**Setting biaxial strain in the (0001) plane for a target strain normal to the plane in In5Ag4Au3 (P3m1)**

Which biaxial strain in the (0001) plane gives In5Ag4Au3 (P3m1) a strain normal to the plane of -0.631 %? The tolerance is 0.100 %. Runs with PBE+D3(BJ) in VASP settle this. Each run must use one of the settings -1, -0.5, +0.5 and +1 %.

The first run, at +1 %, gives -1.286 %.

It is known that a crystal that is stretched in a plane usually gets thinner across it. The value reached so far is too low. The next run therefore uses -0.5 %. Its result is 0.418 %.

A linear estimate from the last two runs puts the target near +0.42 %. The run is made at +0.5 %, the closest setting. The result is -0.639 %.

This is close enough to the target. No further runs are needed.

The table below lists all runs in the order in which they were made.

```
strain (%)	normal strain (%)
1	-1.286
-0.5	0.418
0.5	-0.639
```